**Searching films that contain tin for a given electron affinity**

This brief searches 10 films that contain tin for one whose electron affinity is 2.482 eV, to within 0.040 eV. Each candidate is calculated in turn with PBEsol, using SIESTA. Structural relaxation was done beforehand, with r2SCAN.

The table lists the band gap of each candidate, taken from earlier calculations.

| candidate | crystal structure | film | band gap (eV) |
|---|---|---|---|
| SrAlSnH(11-20) | P3m1 | 4.5 Å | 0.44 |
| WSnO4(110) | I4_1md | 4.8 Å | 3.42 |
| Sn3TeSeS(11-20) | P3m1 | 6.4 Å | 0.57 |
| BaSnS2(010) | P2_1/c | 12.1 Å | 1.90 |
| NaSnP(11-20) | P6_3mc | 7.9 Å | 0.97 |
| Si2Ge3Sn(100) | Pmn2_1 | 6.1 Å, H-capped | 1.50 |
| Ge3Sn(11-20) | R3m | 4.2 Å, H-capped | 1.78 |
| SnC(110) | zinc blende | 5.3 Å, H-capped | 2.29 |
| GeSn(10-10) | wurtzite | 3.7 Å, H-capped | 1.50 |
| SrSnS2(010) | P2_1/c | 17.5 Å | 1.51 |

For films that contain tin, earlier results suggest that the band gap and the electron affinity tend to move in opposite directions. Candidates with a larger band gap are therefore expected to have a smaller electron affinity.

1. For BaSnS2(010), the first candidate, the calculated electron affinity is 1.750 eV.
2. This is too low, so a crystal with a smaller band gap is tried next: NaSnP(11-20), whose band gap is 0.97 eV. It gives 2.485 eV.

This crystal meets the target within the tolerance, which ends the search after two runs.